For InAs (zinc blende), the share of As replaced by P is sought at which the volume per atom equals 26.35 Å³, within 0.10 Å³. Calculations with PET-MAD-S 1.6, carried out in UPET 0.3.1, provide the answer. Only the settings 0, 25, 50, 75 and 100 % are accessible to calculation.

Starting at 0 %, one obtains 28.41 Å³.

The first run used a setting at one end of the available range, and its result was too high. Only settings on one side therefore remain, and the next run uses 50 %, which gives 27.05 Å³.

On a linear estimate from the preceding two runs, the target should be met near 76 %. The next run is at 75 %, the nearest setting available, and gives 26.38 Å³.

The result is thus close enough to the target, and the search is complete after three runs.

The following table gives all runs in the order in which they were made.

| share replaced (%) | volume per atom (Å³) |
|---|---|
| 0 | 28.41 |
| 50 | 27.05 |
| 75 | 26.38 |